We want a crystal among 8 crystals of space group P-3m1 that contain nickel whose density of states near the Fermi level is 0.36 states/eV per atom to within 0.02 states/eV per atom. Each candidate is calculated separately with PBEsol in Quantum ESPRESSO. The crystal structures had been relaxed with PBE before these calculations.

The candidates and their known mean atomic masses:

```json
[
  {"candidate": "Ga3Ni2", "mean atomic mass (u)": 65.31},
  {"candidate": "CoNi2Si6", "mean atomic mass (u)": 38.31},
  {"candidate": "Al3Ni2", "mean atomic mass (u)": 39.67},
  {"candidate": "FeNi5", "mean atomic mass (u)": 58.22},
  {"candidate": "NiPtSe2", "mean atomic mass (u)": 102.93},
  {"candidate": "In3Ni2", "mean atomic mass (u)": 92.37},
  {"candidate": "TiAl3Ni2", "mean atomic mass (u)": 41.03},
  {"candidate": "Co2NiSi6", "mean atomic mass (u)": 38.34}
]
```

Earlier calculations on crystals of space group P-3m1 that contain nickel show mean atomic masses and densities of states near the Fermi level rising mostly together: a higher mean atomic mass tends to come with a higher density of states near the Fermi level. The search relies on this.

For NiPtSe2, the first candidate, the calculated density of states near the Fermi level is 0.67 states/eV per atom. The last result is above the target, so In3Ni2 follows, whose mean atomic mass of 92.37 u is lower. It yields 0.35 states/eV per atom. The result meets the target, so this crystal ends the search.